Finding the pressure that gives BeCdNCl (P3m1) the wanted mean nearest-neighbour distance

Goal: find the pressure that brings the mean nearest-neighbour distance of BeCdNCl (P3m1) to 1.8879 Å within 0.0050 Å, using WC calculations in SIESTA. Only the following settings can be run: 0, 5, 10 and 20 GPa.

The first run, at 5 GPa, gives 1.8572 Å. The value so far is too low. Since pressure usually brings the atoms closer together, I moved to 0 GPa, which gave 1.8865 Å. The result is within tolerance of the target, so no further runs are needed. Total: two runs.